Among 13 films that contain selenium, we look for a minimum direct gap of 1.791 eV, within 0.080 eV, and run PBE in VASP on one candidate at a time.

Previous calculations supply the mean nearest-neighbour distance for each candidate, listed here.

```
candidate          crystal structure    film  mean nearest-neighbour distance (Å)
BeCd2Se2S(010)                  Imm2   6.1 Å                               2.3646
MgZn3SeS3(11-20)                 R3m   5.9 Å                               2.3308
Zn3Be3Se2S4(010)                  Cm  16.8 Å                               2.1691
Mg4Te3Se(010)                     Cm   4.5 Å                               2.6347
Cd3Se2S(110)                  Cmc2_1   8.5 Å                               2.5660
TlSe(101)                     I4/mcm   5.4 Å                               2.8266
Zn4CdSe5(100)                  I-4m2   4.1 Å                               2.4218
GeSn2Te2Se(010)               P2_1/m   6.5 Å                               2.7470
BiSbTe2Se(010)                    Cm   8.5 Å                               2.7687
Zn2TeSe(11-20)                  P3m1   8.4 Å                               2.4838
Ga4CdAs4Se(11-20)                R3m   6.2 Å                               2.4825
ZnCd3Te2Se2(010)                  Cm   8.9 Å                               2.6055
ZnHg2Te2Se(100)                I-4m2   6.7 Å                               2.6738
```

Among films that contain selenium, a larger mean nearest-neighbour distance mostly goes with a smaller minimum direct gap, according to earlier results. The search uses this to pick the next candidate.

The search starts with Zn3Be3Se2S4(010) and yields 2.884 eV. Since the value lies above the target, we choose a larger mean nearest-neighbour distance and calculate Zn4CdSe5(100) (2.4218 Å), which gives 2.112 eV. A linear estimate from the last two results suggests a mean nearest-neighbour distance of about 2.5269 Å. Among those left, Cd3Se2S(110) is closest with 2.5660 Å. Its result is 1.610 eV. A linear estimate from the last two results suggests a mean nearest-neighbour distance of about 2.5140 Å. Among those left, Zn2TeSe(11-20) is nearest, at 2.4838 Å. Its result is 1.845 eV. This crystal meets 1.791 eV, and the search concludes.